On the biaxial strain in the (001) plane required for a prescribed maximum zone-centre phonon frequency without LO shift of CdP2 (Pna2_1)

At which biaxial strain in the (001) plane does the maximum zone-centre phonon frequency without LO shift of CdP2 (Pna2_1) come to 464.10 cm⁻¹, within 0.80 cm⁻¹? This is determined from r2SCAN calculations carried out in the unnamed plane-wave code. The set of settings at which runs are possible is limited to -2.4, -1.2, 0, +1.2 and +2.4 %.

The search begins at -1.2 %, where the value is 467.66 cm⁻¹.

This is too high, and a single run does not show in which direction to move. A second run is therefore made at 0 %, giving 463.67 cm⁻¹. The target, 464.10 cm⁻¹, is thus reached within the tolerance after two runs.